The band gap of ScInN2 (R-3m) should come to 0.9 eV (tolerance 0.1 eV). The share of Sc replaced by Ga is varied, and each setting is calculated with PBEsol in VASP 6.6.1. We can set up runs at 0, 33.3, 66.7 and 100 % and at no other setting.

At 100 % the result is 0.5 eV. First run used the outermost setting, and the value was too low. That leaves settings on one side only. Next: 66.7 %, which gives 1.1 eV. Neither 66.7 % nor 100 % comes within the tolerance, though 0.9 eV lies between their results and no setting lies between them. Nearest: 66.7 %, with 1.1 eV. Drawing a straight line between the results gives about 78 %.